We determine the biaxial strain in the (010) plane at which the density of In4Te2SeS (Fmm2) reaches 6.173 g/cm³, within 0.010 g/cm³, using PBEsol calculations in GPAW. Calculations are available only at -1, 0, +1 and +2 %.

Starting at +1 %, we obtain 6.012 g/cm³. The value so far is too low. Since stretching a crystal usually lowers its density, the next run used 0 %, which gave 6.093 g/cm³.

The linear estimate from the last two runs places the target near -1.0 %. We run at -1 %, the closest available setting, and obtain 6.175 g/cm³. This value falls within the tolerance, and no further runs are needed.